To find the shear strain between [11-20] and [1-100] at which HC (P-3m1) has a minimum direct gap of 3.344 eV (within 0.010 eV), I ran a series of LDA calculations in GPAW. Please keep in mind that only 0, +1.5, +3 and +4.5 % can be computed. Intermediate settings are not accessible.

At 0 %, the calculation gives 3.418 eV. Since the starting point was an extreme setting and the result was too high, the search can only move in one direction. The next candidate is +1.5 %, and it yields 3.340 eV. At +1.5 %, the result of 3.340 eV meets the target of 3.344 eV. This took two runs. By interpolating the calculated results, the setting for exactly 3.344 eV comes out at approximately +1.42 %.